Which biaxial strain in the (0001) plane brings the density of states near the Fermi level of Nb3CoS6 (P6_322) to 0.870 states/eV per atom, give or take 0.010 states/eV per atom? The answer comes from GFN1-xTB calculations in tblite 0.8.0. The data set covers -3, -1.5, 0, +1.5 and +3 % and no intermediate settings.

The search opens with a run at -3 %, which gives 0.715 states/eV per atom. With the first run at an extreme setting and a result below the target, there is no room to go further out. The search continues with -1.5 % and obtains 0.769 states/eV per atom. A straight line through the last two runs reaches the target at about +1.3 %. The nearest available setting is +1.5 %, which gives 0.871 states/eV per atom. With the target of 0.870 states/eV per atom met within the tolerance, the search ends.